Task: find the shear strain between [001] and [110] at which the band gap of SnS2 (Fd-3m) reaches 0.870 eV, within 0.010 eV. Each trial is a PBEsol calculation in VASP 6.6.1. Runs can only be set up at the following settings: 0, +1.8, +3.6 and +5.4 %.

Starting at 0 %, the result is 1.063 eV.

Since the starting setting was an extreme one and its result came out too high, the search can only move in one direction. Trying +3.6 % gives 0.948 eV.

The last two runs, joined by a straight line, point to about +6.0 %. At +5.4 %, the nearest setting available, the result is 0.868 eV.

Since this is within the tolerance, no further runs are needed. In total the search took three runs.